## Finding the strain along [010] under uniaxial stress that gives In5As2P3 (Cm) a set mean nearest-neighbour distance

The strain along [010] under uniaxial stress is sought at which the mean nearest-neighbour distance of In5As2P3 (Cm) comes to 2.5664 Å (tolerance 0.0006 Å). Method: PET-OMAD-S in UPET 0.3.1. Only the settings -2.4, -1.2, 0, +1.2 and +2.4 % are available for runs.

Start at 0 %, which gives 2.5625 Å.

Because stretching a crystal usually moves its atoms apart, a value that is too low calls for +1.2 %. Result: 2.5647 Å.

A straight line through the last two runs reaches the target near +2.1 %. The nearest available setting, +2.4 %, gives 2.5661 Å.

This lies within the tolerance. Done after three runs.